Here the task was to find, among 9 crystals that contain molybdenum, a crystal with a transverse speed of sound of 3.80 km/s (tolerance 0.03 km/s). We worked through them one by one with PBEsol calculations in the unnamed plane-wave code.

The table below gave the mean nearest-neighbour distance for every candidate, taken from earlier calculations.

| candidate | mean nearest-neighbour distance (Å) |
|---|---|
| TaWMoN3 (P3m1) | 2.1741 |
| TiTaMo2 (P4mm) | 2.7162 |
| NbMo3 (Fm-3m) | 2.7377 |
| TiNbRhMo (F-43m) | 2.7100 |
| VMoSi2Ge2 (Aem2) | 2.5908 |
| Nb4WMo5 (P4/mmm) | 2.7511 |
| NbWMo2 (Cmmm) | 2.7115 |
| Al2RuMo5 (P-4m2) | 2.5106 |
| HfVMoC2 (R3m) | 2.1134 |

The choice was guided by earlier results for crystals that contain molybdenum, where those with a larger mean nearest-neighbour distance mostly had a lower transverse speed of sound. The first candidate was TiTaMo2, and its transverse speed of sound came out as 2.69 km/s. Since the result was below the target, we moved to a smaller mean nearest-neighbour distance and took TaWMoN3 (2.1741 Å), which gave 3.69 km/s. A straight line through the last two results put the target at a mean nearest-neighbour distance of about 2.1145 Å. Of the crystals left, HfVMoC2 came nearest, with 2.1134 Å, and it gave 3.79 km/s. That matched the target of 3.80 km/s, and the search ended after three runs.